The task is to find the biaxial strain in the (100) plane at which WMoSe2S2 (Cm) has a mean nearest-neighbour distance of 2.443 Å, within 0.001 Å, using PBE+D3(BJ) calculations in GPAW. Not every setting is open to calculation. Runs can be carried out at -1, -0.5, 0, +0.5 and +1 % only.

A first calculation is made at 0 %. It returns 2.446 Å.
The result so far is too high, and physics points the way: stretching a crystal usually moves its atoms apart. Moving accordingly to −0.5 % gives 2.443 Å.
That meets the target within the tolerance, so no further runs are needed.